Which pressure gives BAsO4 (I-4) a density of 3.79 g/cm³, within 0.03 g/cm³? We address this with r2SCAN calculations in GPAW. Calculations are available only at 0, 3, 6 and 9 GPa.

At 6 GPa, the first calculation yields 3.97 g/cm³.

The result to date is too high. The next step follows from the fact that pressure raises the density. Setting 0 GPa gives 3.62 g/cm³.

A straight line through the last two runs reaches the target near 2.9 GPa. The nearest available setting is 3 GPa. It gives 3.81 g/cm³.

The target is met at 3 GPa, with 3.81 g/cm³. The search used three runs in total.